The search covers 10 crystals of three elements for a volume per atom of 20.495 Å³ ± 0.600 Å³. Each candidate is calculated separately with PBE in GPAW. Mean atomic mass is already known for each candidate:

```
candidate         mean atomic mass (u)
Nb5MoN6 (Amm2)                      54
Al3CuPt (P3m1)                      68
CaCo2P2 (I4/mmm)                    44
Mg2ZnO3 (P-3m1)                     27
TiNbAl2 (I4/mmm)                    49
K2AlF5 (P4/mmm)                     25
MgMnAs2 (R3m)                       57
Si3GeO8 (Immm)                      24
TaNbP2 (C2/m)                       84
Y4PTe3 (Pm-3m)                      96
```

Earlier results for crystals of three elements mostly pair a higher mean atomic mass with a larger volume per atom. The next candidate is chosen on that basis. The search starts with Mg2ZnO3: volume per atom is 9.789 Å³. The value is too low. TaNbP2, whose mean atomic mass is higher at 84 u, gives 16.628 Å³. To raise the value, Y4PTe3 (mean atomic mass 96 u, so higher) is tried: 27.630 Å³. The search rule, applied to the data collected, narrows the required mean atomic mass to between 84 u and 96 u. None of the candidates still untested lies inside these limits. TaNbP2 came closest, with 16.628 Å³. The search is therefore stopped without a crystal that meets the target of 20.495 Å³.